Question: at which strain along [010] under uniaxial stress does the uniaxial stress of In5AsP4 (Imm2) reach 2.5 GPa, within 0.3 GPa? Calculations with SevenNet-l3i5 in SevenNet 0.13.0 answer it. Runs are available only at -3, -1.5, +1.5 and +3 %.

First run: -1.5 %, giving -1.3 GPa. The value so far is too low. Since more stretching needs more tensile stress, the next setting is +3 %. It gives 2.4 GPa. This meets the target of 2.5 GPa. No further runs.